**Tuning the volume per atom of HfTaC2 (P2/m) by strain along [100] under uniaxial stress**

For HfTaC2 (P2/m), the strain along [100] under uniaxial stress is sought that gives a volume per atom of 12.06 Å³ to within 0.02 Å³. Each setting is evaluated with PBE in GPAW. Calculations are available only at 0, +1.2, +2.4 and +3.6 %, so the question can be answered only for these settings.

The first run, at 0 %, gives 11.85 Å³. It is known that stretching a crystal usually gives it more volume. With the current value too low, the search therefore continues at +2.4 %, where the result is 12.01 Å³. A straight line through the last two runs reaches the target at about +3.2 %. The nearest available setting is +3.6 %, which gives 12.09 Å³. The target 12.06 Å³ falls between the results for +2.4 % and +3.6 %, which are adjacent settings. Both miss the tolerance. Closest: +3.6 %, at 12.09 Å³. A straight line between the two results crosses the target near +3.2 %.